Finding the share of In replaced by Ga that gives In2AsP (Cm) a chosen lattice parameter b

Using VASP 6.6.1 with SCAN, runs at several values of the share of In replaced by Ga are made until the lattice parameter b of In2AsP (Cm) is within 0.0200 Å of 3.9578 Å. Runs are available only at the following settings: 0, 16.7, 66.7, 83.3 and 100 %.

A first run at 16.7 % yields 4.1747 Å. Since the result lies above the target and one run says nothing about the trend, a second run is made at 83.3 %. It yields 3.9653 Å. This meets the target: 83.3 %, with 3.9653 Å.